MgTe (wurtzite): which share of Te replaced by S gives a Debye temperature of 180 K, to within 8 K? Calculations with PBEsol in VASP should answer this. Only 0, 25, 50, 75 and 100 % can be run, and nothing else is available.

First run at 100 %: 348 K. An end setting was used first and its value is too high. Only one side is left to search, and 50 % comes next, with 225 K. From a linear estimate the target lies at about 32 %. The run at 25 %, as near as is available, gives 199 K. The last two runs, joined by a straight line, meet the target at roughly 7 %. Using 0 %, the nearest available, gives 179 K. This is close enough to 180 K, so the search ends here, after four runs.